At which share of P replaced by As does the lattice parameter a of P3N5 (Imm2) come to 2.85 Å, within 0.01 Å? This question is answered here with PBEsol calculations in VASP 6.6.1. Only the settings 0, 33.3, 66.7 and 100 % were available for the runs.

The first run, at 0 %, gives 2.62 Å.

A value below the target was obtained in the first run, which used a setting at one end of the range. The search is therefore continued on the one remaining side, with 33.3 %. The result is 2.71 Å.

The last two runs give a straight line that meets the target at roughly 85 %, and the run at the closest available setting, 100 %, gives 2.85 Å.

That is within the tolerance, so this run concluded the search.